# Screening crystals of space group Fm-3m for a target formation energy

Which of 13 crystals of space group Fm-3m has a formation energy of −2.293 eV/atom, within 0.100 eV/atom? We calculate the formation energy for one candidate at a time with PBE in VASP. The table below collects the mean nearest-neighbour distance of the candidates from earlier calculations.

```json
[
  {"candidate": "Ba2YNbO6", "mean nearest-neighbour distance (Å)": 2.2311},
  {"candidate": "Li6CuCl8", "mean nearest-neighbour distance (Å)": 2.5167},
  {"candidate": "NaLaTi2O6", "mean nearest-neighbour distance (Å)": 2.1115},
  {"candidate": "Cs2ZnMoF6", "mean nearest-neighbour distance (Å)": 2.3798},
  {"candidate": "Ca2MgTeO6", "mean nearest-neighbour distance (Å)": 2.1027},
  {"candidate": "Sr2TiSnO6", "mean nearest-neighbour distance (Å)": 2.1512},
  {"candidate": "Sr3Cd", "mean nearest-neighbour distance (Å)": 3.7840},
  {"candidate": "Ca2ZrFeO6", "mean nearest-neighbour distance (Å)": 2.0648},
  {"candidate": "Ce2ZrCoO6", "mean nearest-neighbour distance (Å)": 2.1164},
  {"candidate": "K2ReCl6", "mean nearest-neighbour distance (Å)": 2.6379},
  {"candidate": "Sr3In", "mean nearest-neighbour distance (Å)": 3.7522},
  {"candidate": "BaSrRu2O6", "mean nearest-neighbour distance (Å)": 2.1673},
  {"candidate": "BaSrHf2O6", "mean nearest-neighbour distance (Å)": 2.2582}
]
```

The choice follows a trend in earlier results for crystals of space group Fm-3m: where the mean nearest-neighbour distance is larger, the formation energy is mostly higher as well.

A calculation on K2ReCl6 opens the search and returns −1.304 eV/atom.

To bring the result down toward the target, we choose a smaller mean nearest-neighbour distance: Ca2ZrFeO6 with 2.0648 Å, giving −2.556 eV/atom.

The last two results suggest, by a linear estimate, a mean nearest-neighbour distance of about 2.1852 Å, so the next candidate is BaSrRu2O6 (2.1673 Å). Its result is −1.774 eV/atom.

The result lies above the target. We move to a smaller mean nearest-neighbour distance and take Ca2MgTeO6 (2.1027 Å), which yields −2.234 eV/atom.

The search therefore ends with this crystal as the one sought.